For LaFeO3 (R-3c), the strain along [11-20] under uniaxial stress required to bring the uniaxial stress to -2.0 GPa, within 0.4 GPa, was established by a series of r2SCAN calculations with the unnamed code. The available settings are restricted to -2, -1, +1 and +2 %.

A value of -3.9 GPa resulted from the initial run at -2 %. The value obtained so far was too low. Since more stretching needs more tensile stress, the search moved to +1 %, which gave 2.5 GPa.

Linear estimation from the last two runs gives approximately -1.1 %. The calculation was therefore performed at -1 %, the nearest setting available, and gave -2.0 GPa. The target of -2.0 GPa is thus met within the tolerance, and the search was concluded after three runs.